### Worked example: the strain along [11-20] under uniaxial stress at which GaIn3As3P (R3m) reaches a given volume per atom

At what strain along [11-20] under uniaxial stress does the volume per atom of GaIn3As3P (R3m) reach 25.547 Å³, to within 0.030 Å³? We answer this with calculations using PET-OMAD-S+D3(BJ) in UPET. Runs are available at -3, -1.5, 0, +1.5 and +3 % only, so the answer must be sought among these settings.

At -1.5 % the calculation gives 25.221 Å³. Our value is too low at this stage. Since stretching a crystal usually gives it more volume, the next setting to try is +1.5 %, and it gives 25.527 Å³. This meets the target of 25.547 Å³ within the tolerance, and the search ends after two runs.